# Finding the strain along [11-20] under uniaxial stress that gives NbMoS4 (P-6m2) a chosen volume per atom

Which strain along [11-20] under uniaxial stress gives NbMoS4 (P-6m2) a volume per atom of 18.098 Å³? A deviation of up to 0.020 Å³ is accepted. The volume per atom is calculated with PBE+D3(BJ) in GPAW. Only -1.5, -0.75, 0, +0.75 and +1.5 % are open to calculation.

At 0 %, the result is 17.922 Å³.

Current value: too low. Because stretching a crystal usually gives it more volume, we move to +1.5 %. Result: 18.087 Å³.

Close enough to the target of 18.098 Å³. The search ends after two runs.